Calculations with PET-MAD-S 1.6 in UPET are used to locate the strain along [1-100] under uniaxial stress at which CaPbSb4O12 (P-31m) has a transverse strain of 0.687 %, within 0.070 %. Calculations are available only at -2, -1, +1 and +2 %.

The initial run is made at +1 % and gives -0.363 %. It is known that a crystal that is stretched in one direction usually shrinks across it. Given a result that is too low, the search continued with -2 %, which gave 0.730 %. The value falls within the tolerance, which ends the search after two runs. The runs, interpolated, suggest that exactly 0.687 % corresponds to about -1.88 %.